## Screening of crystals that contain lutetium by effective hole mass

One candidate at a time, PBE calculations in GPAW are used to find which of 10 crystals that contain lutetium reaches an effective hole mass of 0.91 mₑ, to within 0.08 mₑ. The band gap of each candidate, taken from earlier calculations, is listed below.

| candidate | structure | band gap (eV) |
|---|---|---|
| CsRbLu2Se4 | P-1 | 1.9 |
| Lu2Se2S | P-6m2 | 1.0 |
| RbLuS2 | R-3m | 2.3 |
| LaLuMgO4 | I4mm | 3.0 |
| Lu2GaInO6 | P-3m1 | 1.0 |
| CsLuS2 | R-3m | 2.1 |
| LaLuTl2S4 | C2/m | 1.7 |
| K2LaLuS4 | C2/m | 2.4 |
| LuYTa2O8 | P2 | 4.1 |
| Lu3CuTe2S3 | P-62m | 1.5 |

Previous results show that, for crystals that contain lutetium, the band gaps and effective hole masses mostly rise together: a larger band gap goes with a larger effective hole mass. The choice was made accordingly.

LaLuTl2S4 is calculated first: 0.40 mₑ. To raise the value, RbLuS2 is calculated (band gap 2.3 eV, larger): 0.51 mₑ. This is too low, so a crystal with a larger band gap is taken next: LaLuMgO4, with 3.0 eV. It gives 2.28 mₑ. A straight line through the last two results puts the target at a band gap of about 2.5 eV. Of those left, K2LaLuS4 comes nearest (2.4 eV) and gives 0.66 mₑ. Closest result so far: 0.66 mₑ, for K2LaLuS4. By the guiding rule and the computed values, the wanted band gap should fall between 2.4 eV and 3.0 eV. No untried candidate is found there, so the search toward 0.91 mₑ is closed after four runs.